We search 9 crystals of space group P-6m2 for a minimum direct gap of 1.136 eV, within 0.070 eV, using PBE calculations in GPAW 26.7.0, one candidate after another. Before these calculations, the structures had been relaxed with another method, PBE+D3(BJ).

Each candidate's mean atomic mass is given below. It does not need to be calculated:

```
candidate  mean atomic mass (u)
WMo3S8                    60.68
WTeSe                    130.14
AlBN2                     16.45
MoSeS                     68.99
Al2PN                     24.74
WMoSe4                    99.28
WMoTe4                   131.70
AlB5N6                    13.76
WMoS4                     68.01
```

To pick the next candidate, we use a trend seen in earlier results for crystals of space group P-6m2: a higher mean atomic mass mostly comes with a smaller minimum direct gap.

First, AlBN2 is calculated, giving 2.347 eV. With the value above the target, WMoSe4 is chosen for its higher mean atomic mass of 99.28 u. It yields 1.314 eV. That is too high, so the next candidate should have a higher mean atomic mass: WTeSe, with 130.14 u. It gives 0.707 eV. After three runs, the search stops without a match. The results so far and the rule behind the search say that the wanted crystal should have a mean atomic mass between 99.28 u and 130.14 u. None of the untried candidates falls in that range. The closest result was that of WMoSe4, with 1.314 eV.